Finding the right biaxial strain in the (0001) plane for a chosen minimum direct gap in WMoSe2S2 (P3m1)

The question here is which biaxial strain in the (0001) plane brings the minimum direct gap of WMoSe2S2 (P3m1) to 2.613 eV, within 0.020 eV. We answer it with PBE0@PBE calculations in GPAW. The crystal structures were relaxed beforehand with PBE+D3(BJ), a different method from the one used for these values. The possible settings are 0, +1.5, +3 and +4.5 %. Runs at other values are not an option.

At 0 %, the first calculation comes out at 2.799 eV. The opening run sat at one end of the range of settings, and its value was too high. With only one direction left to explore, we move to +1.5 %, which produces 2.617 eV. That is within the tolerance, so the search ends here after two runs.